I wanted to find the pressure at which ZnIn2O4 (Pnma) had a minimum direct gap of 2.19 eV, to within 0.01 eV, and ran HSE06@PBE calculations in GPAW to find it. The structures were not relaxed in these runs, as that had already been done with PBEsol. The set of settings open to calculation was 0, 1.5, 3, 4.5 and 6 GPa, and nothing else.

I started at 6 GPa, which gave 2.25 eV. The result from the first run, made at an end setting, was too high. Because no setting existed past that end, the search could only continue in one direction, and 3 GPa gave 2.19 eV. That matched the target of 2.19 eV within the tolerance, so I stopped.